I looked for the biaxial strain in the (10-10) plane that brings the in-plane stress of LaGaIn (P-6m2) to -2.1 GPa, within 0.2 GPa, using PBEsol in VASP and trying one setting after another. Runs are possible only at -1.5, -0.75, +0.75 and +1.5 %, so that is the set of settings to choose from.

My starting point was +0.75 %, and the result there was 0.9 GPa. The value so far was too high, and since more stretching needs more tensile stress, the next setting had to lie on the side that corrects this. I chose -0.75 %, which gave -1.0 GPa.

A linear estimate from the last two runs gives roughly -1.62 %, and since -1.5 % is the nearest available setting, I ran that and obtained -2.0 GPa. Since this lies within the tolerance, the search was complete after three runs.